Using HSE06@PBE in GPAW, we search for the thickness of a hydrogen-capped film with (111) faces that gives C (diamond) a minimum direct gap of 3.42 eV, within a tolerance of 0.03 eV. Before these calculations, the crystal structures were relaxed with a different method, r2SCAN. Keep in mind that the runs are limited to 4.1, 10.3, 16.5 and 22.6 Å.

We start at 22.6 Å and get 3.18 eV. We started at the edge of the range and landed too low. From here the search can only go one way, so we try 10.3 Å. This gives 3.44 eV. That meets the target: at 10.3 Å, the value is 3.44 eV, after two runs in total.